# Which pressure brings the lattice parameter a of Sc2AlInN4 (Imma) to a set value?

You vary the pressure for Sc2AlInN4 (Imma) until its lattice parameter a comes to 6.28 Å within 0.01 Å. The calculations run in VASP 6.6.1 with PBEsol. You can run the calculation only at 0, 3, 6 and 9 GPa.

A first calculation at 0 GPa gives 6.31 Å. The current value is too high. From physics we know that pressure usually shortens the lattice parameters, so 6 GPa is the sensible next choice. It yields 6.25 Å. From a linear estimate, the target lies at about 3.0 GPa. You run the nearest setting, 3 GPa, which gives 6.28 Å. With this result the search is complete.